### Searching crystals of space group I4/mmm for a target mean nearest-neighbour distance

The task is to find which of 9 crystals of space group I4/mmm has a mean nearest-neighbour distance of 1.8833 Å, within 0.0300 Å. We calculate the mean nearest-neighbour distance for one candidate at a time with PBEsol in Quantum ESPRESSO 7.5.

For every candidate, the mean atomic mass is known beforehand and listed here.

| candidate | mean atomic mass (u) |
|---|---|
| Ba2Fe2S2OF2 | 56.05 |
| YPd2B2C | 55.90 |
| Na2PtH4 | 35.01 |
| Sr2IrO4 | 61.64 |
| La2Cu2PbO6 | 64.37 |
| Ba2CuI2Cl4 | 81.53 |
| TaV4C5 | 44.48 |
| LaRu2P2 | 80.60 |
| ZrGa3 | 75.10 |

Within crystals of space group I4/mmm, earlier results link the two properties. Crystals with a higher mean atomic mass mostly have a larger mean nearest-neighbour distance, and we pick the next candidate with this in mind.

The search begins with Sr2IrO4. Its mean nearest-neighbour distance is 2.1036 Å.

Too high. We pick YPd2B2C, whose mean atomic mass is lower at 55.90 u, and obtain 1.9161 Å.

We are above the target. The next crystal, TaV4C5, has a lower mean atomic mass (44.48 u) and gives 2.0407 Å.

The result for TaV4C5 breaks the rule of thumb, a reminder that the mean atomic mass is not the only factor. The search continues. Since the result is too high, the next candidate should have a lower mean atomic mass. We take Na2PtH4 (35.01 u) and get 1.8870 Å.

With this result, the crystal we were after has been found.